## Finding a crystal of the right transverse speed of sound among crystals that contain manganese

Among 11 crystals that contain manganese, we look for one whose transverse speed of sound is 4.311 km/s, allowing 0.080 km/s. Each candidate's transverse speed of sound is calculated in turn using PET-OMat-S in UPET. From earlier calculations, the mean nearest-neighbour distance of each candidate is already known, and the values are listed below.

```
candidate	structure	mean nearest-neighbour distance (Å)
MnCo3	R-3m	2.4502
MnCoB2	Amm2	1.9801
Mn2Fe5Co3	P4/mmm	2.4484
Nb3Mn3Al2	R3m	2.6005
VMnO4	Cmmm	1.9341
MgMnS2	P-4m2	2.4361
MnIn2FeO6	P-6m2	2.0265
MnCoSb4	P2/m	2.5767
CaMnBiAs	I4/mmm	2.8653
MnCoSb6	C2/m	2.5642
MnCdCu4Sn2S8	Amm2	2.3573
```

Earlier results for crystals that contain manganese show that those with a larger mean nearest-neighbour distance mostly have a lower transverse speed of sound, and we use this to guide the choice of the next candidate.

1. We start with VMnO4 and obtain a transverse speed of sound of 4.448 km/s.
2. Since the result is above the target, we turn to a crystal with a larger mean nearest-neighbour distance, namely MnCoB2 (1.9801 Å). It gives 4.302 km/s.

This crystal satisfies the target of 4.311 km/s, which ends the search.